Using ABINIT 10.8.3 with PBEsol, several runs were made to find the pressure at which AgGaS2 (I-42d) has a lattice parameter c of 10.26 Å, allowing a difference of 0.01 Å. No settings other than 0, 1, 2 and 4 GPa can be used in the calculations.

The first run, at 0 GPa, gives 10.50 Å. The current result is too high. From physics it is known that pressure usually shortens the lattice parameters. Following this, the next run used 2 GPa and gave 10.38 Å. Following a straight line through the last two points, the target should be reached at about 4.0 GPa. At 4 GPa, the closest setting available, the result is 10.26 Å. The result is within the tolerance, so the search is complete after three runs.

Below, the runs are shown together in one table, in the same order as they were carried out.

```
pressure (GPa)  c (Å)
0               10.50
2               10.38
4               10.26
```